Reaching a target volume per atom in Sn3SeS2 (C2/m) by adjusting the strain along [001] under uniaxial stress

We seek the strain along [001] under uniaxial stress at which Sn3SeS2 (C2/m) has a volume per atom of 24.97 Å³, to within 0.02 Å³. The answer comes from rev-vdW-DF2 calculations run in VASP. No settings other than -2, -1, 0, +1 and +2 % can be run.

At 0 %, the first calculation gives 25.06 Å³. The value so far is too high. It is known that stretching a crystal usually gives it more volume. The next run therefore uses -1 %, which gives 24.96 Å³. This lies within the tolerance of the target, and the search ends. The exact target of 24.97 Å³ would correspond to about -0.90 %, by interpolation between the runs.